This search looked for the pressure that brought the mean nearest-neighbour distance of LaTaSi2O8 (I-4m2) to 1.7298 Å, within 0.0010 Å, using PBEsol calculations in VASP. The calculations could be set up only at the following settings: 0, 2.5, 5 and 7.5 GPa.

A first run was made at 2.5 GPa, giving 1.7380 Å. At this point the result was too high. It is known that pressure usually brings the atoms closer together, so the search moved to 5 GPa. This gave 1.7321 Å. The direction was right, but the target was not yet reached, so 7.5 GPa came next and gave 1.7265 Å. The search closed with no setting inside the tolerance. The results for 5 GPa and 7.5 GPa, two neighbouring settings, lay on either side of 1.7298 Å. Of these, 5 GPa was closer, giving 1.7321 Å. A linear estimate put the target at roughly 6.0 GPa.